# A search for a target density of RbPbI2Br (Pmmm) by adjusting the pressure

Using optB88-vdW in SIESTA, we search for the pressure that gives RbPbI2Br (Pmmm) a density of 5.034 g/cm³, within 0.050 g/cm³. At settings other than 0, 1.5, 3 and 6 GPa, no runs could be done.

Starting at 3 GPa gives a value of 5.331 g/cm³. Up to this point the value was too high. It is known that pressure raises the density, so the search moved to 1.5 GPa and obtained 5.047 g/cm³. This meets the target within the tolerance, which ended the search.